The question is which biaxial strain in the (001) plane brings the mean nearest-neighbour distance of HfTi3Si4 (Pmn2_1) to 2.473 Å, within 0.001 Å. Calculations with LDA in Quantum ESPRESSO answer it. Runs are possible only at -1.5, -1, -0.5 and 0 %.

At -1 %, the first result is 2.458 Å. So far the result is too low. Since stretching a crystal usually moves its atoms apart, the next setting is 0 %. It gave 2.472 Å. This is close enough to 2.473 Å. The search is complete.